Searching among crystals of three elements for a given effective hole mass

The task is to find, among 10 crystals of three elements, a crystal whose effective hole mass is 0.79 mₑ, with a tolerance of 0.03 mₑ. Each candidate is calculated in turn using HSE06 in VASP 6.6.1.

The following table shows the minimum direct gap of the candidates, as found in earlier calculations.

```
candidate	structure	minimum direct gap (eV)
Bi2SeO2	I4/mmm	2.201
TaIrSn	half-Heusler	2.353
AlIn6Sb7	R3	0.563
Cs2Pb2O3	R-3m	2.093
AlCuTe2	I-42d	2.196
B2SbAs	Cm	1.298
CsNa2Bi	Heusler	0.553
In2Ge2O7	C2/m	3.901
TiNiGe	half-Heusler	1.859
CsZnP	P-6m2	1.530
```

Among crystals of three elements, a larger minimum direct gap has mostly gone together with a larger effective hole mass in earlier results, and this is used to choose among the candidates.

First, In2Ge2O7 is calculated, giving 1.40 mₑ.

As the result lies above the target, the next choice is B2SbAs, with a smaller minimum direct gap of 1.298 eV. It gives 0.28 mₑ.

From the last two results, a straight line suggests a minimum direct gap of about 2.483 eV. The remaining candidate closest to this is TaIrSn (2.353 eV), giving 0.64 mₑ.

The search ends here without a match. Judging by the results so far and the rule that guided the search, the crystal sought should have a minimum direct gap between 2.353 eV and 3.901 eV, yet none of the candidates still untried falls in that range. The closest result was that of TaIrSn, at 0.64 mₑ.